This section follows a search for the pressure that gives AlInAs2 (P-4m2) a density of 5.15 g/cm³, within 0.03 g/cm³, the density being calculated with PET-OMAD-S in UPET. Runs are possible at no settings other than 0, 2, 4, 6 and 8 GPa, so the question can be answered only to within the spacing of this set.

The first run, at 0 GPa, gives 4.77 g/cm³.

It is known that pressure raises the density. With the current value too low, this fixes the side on which the search must continue, and the run with 4 GPa returned 5.05 g/cm³.

The last two runs, joined by a straight line, suggest that the target is reached at about 5.4 GPa. We therefore take 6 GPa, the nearest setting, and obtain 5.17 g/cm³.

This lies within the tolerance, and the search ends here.